The question addressed here is at which biaxial strain in the (001) plane the density of ZrHfTiSiO8 (I-4m2) equals 5.445 g/cm³ to within 0.008 g/cm³. Calculations with CHGNet 0.3.0 in the chgnet package are used to answer it. The available runs are restricted to the settings -0.8, 0, +0.8 and +1.6 %.

At 0 %, the first run yields 5.549 g/cm³.

The last value was too high. Because stretching a crystal usually lowers its density, the search continued at +1.6 %, where the value is 5.443 g/cm³.

The value is within the tolerance of the target, so the search stops here, after two runs in total.